This section looks for the biaxial strain in the (111) plane that gives Hf3GeO8 (P-43m) a band gap of 4.37 eV, within 0.01 eV. All runs use PBE in VASP. Calculations are available only at -2, -1, 0, +1 and +2 %.

A first calculation at +2 % yields 4.23 eV. A value that is too low came from the first run. That run used a setting at the end of the range. The remaining candidates all lie on one side. +1 % comes next. The result is 4.27 eV. The direction is right, the step too short. The next setting is -1 %. It yields 4.35 eV. The change was in the right direction but too small. So the search moves on to -2 %. The value there is 4.38 eV. This is within the tolerance. The search ends here. Interpolation between the runs puts exactly 4.37 eV at about -1.67 %.